Among 10 crystals that contain indium, a crystal with a band gap of 0.859 eV, within 0.090 eV, was sought. Candidates were calculated one after another using PBEsol+D3(BJ) in VASP 6.6.1. Before these calculations, the structures had been relaxed with PBE.

Values of mean atomic mass, available in advance for all candidates, are listed here.

```
candidate    structure  mean atomic mass (u)
In2SiGeO7           Cm                 40.21
In4SbAs3          Pmm2                100.73
InAlN2            P3m1                 42.45
In4SbN3           Pmm2                 77.88
AlInO3              Cc                 37.96
Na8InHg3Pb4      P-6m2                108.08
Al2InP2N          P3m1                 40.79
GaIn3Cd2O8        R-3m                 54.79
AlInO3            C2/m                 37.96
In4SbAs2N           Pm                 93.11
```

Earlier results for crystals that contain indium showed that those with a higher mean atomic mass mostly had a smaller band gap. This guided the choice of candidates. In4SbAs3 was calculated first and gave 0.000 eV. To bring the value up toward the target, In4SbN3 was taken next for its lower mean atomic mass of 77.88 u. The result was 0.000 eV. Being too low, the value called for a crystal with a lower mean atomic mass. GaIn3Cd2O8, at 54.79 u, was chosen and gave 0.871 eV. GaIn3Cd2O8 met the target with 0.871 eV, after three runs.